### A target bulk modulus among crystals that contain copper

Which of 8 crystals that contain copper has a bulk modulus of 148 GPa, within 3 GPa? The bulk modulus is calculated for one candidate at a time with SevenNet-l3i5+D3(BJ) in SevenNet.

The table below lists the mean nearest-neighbour distance for each candidate. These values come from earlier calculations.

```
candidate,structure,mean nearest-neighbour distance (Å)
InCu2BSe4,I-4,2.2333
AlCu2BSe4,I-4,2.1988
ScAlCu2O4,C2/m,1.8840
AlGaCu2O4,P-3m1,1.8856
CuAgI2,P3m1,2.6431
AlCuNCl,P3m1,2.0140
ScAlCu2O4,P-3m1,1.8892
GaInCu2O4,P-3m1,1.9086
```

To decide which candidate to try, we use what is known about crystals that contain copper. Earlier results show that those with a larger mean nearest-neighbour distance mostly have a lower bulk modulus. The first calculation is for AlGaCu2O4 and gives 170 GPa. This is too high, so the next candidate should have a larger mean nearest-neighbour distance. We take AlCuNCl, whose mean nearest-neighbour distance is 2.0140 Å. It gives 128 GPa. From the last two results, a straight line points to a mean nearest-neighbour distance near 1.9529 Å. GaInCu2O4 is nearest among those left, with 1.9086 Å, and gives 148 GPa. This result is within the tolerance, so this is the crystal being sought.